### Finding a crystal with a set elastic constant C11 among crystals that contain gold

This search covers 11 crystals that contain gold and looks for an elastic constant C11 of 141.81 GPa within 3.00 GPa, using PET-MAD-S 1.6 as implemented in UPET 0.3.1 for one candidate after another. Earlier calculations give the volume per atom for each candidate, as listed below.

```
candidate    structure  volume per atom (Å³)
Li7Au2N3          R-3m                11.544
Cu3AuPd2Sn6         R3                19.933
Ag2AuSn          F-43m                18.990
MgAuAs          P6_3mc                19.395
Cu2AuAsSe4       P-42m                22.871
Cu2AuBi          F-43m                17.915
Na2AuSn          F-43m                21.098
InAu2Pd         P4/mmm                17.519
AgAuPd2Sn         P3m1                19.004
Ba2AuP         Heusler                30.548
Cu9Au2Pt         P-3m1                12.878
```

Earlier results for crystals that contain gold show that those with a larger volume per atom mostly have a lower elastic constant C11. We use this to guide the choice among the candidates. First up is MgAuAs, with a result of 111.31 GPa. Since we fell short, we look for a smaller volume per atom. InAu2Pd, at 17.519 Å³, gives 140.35 GPa. That is within the tolerance, so this is the crystal we were looking for.